## Which strain along [110] under uniaxial stress gives Na8PtIrO8 (P4/m) the volume per atom we want

This search looks for the strain along [110] under uniaxial stress that gives Na8PtIrO8 (P4/m) a volume per atom of 13.51 Å³, within 0.02 Å³. All runs use PBEsol in VASP 6.6.1. Only a fixed set of settings is available for runs, namely 0, +1.2, +2.4 and +3.6 %.

We start at 0 % and get 13.18 Å³.

The value so far is too low. Since stretching a crystal usually gives it more volume, the next setting to try is +1.2 %, and it gives 13.29 Å³.

From a straight line through the last two points, the target should be at roughly +3.6 %. At +3.6 %, the nearest setting, we get 13.52 Å³.

This falls inside the tolerance, so the search is finished.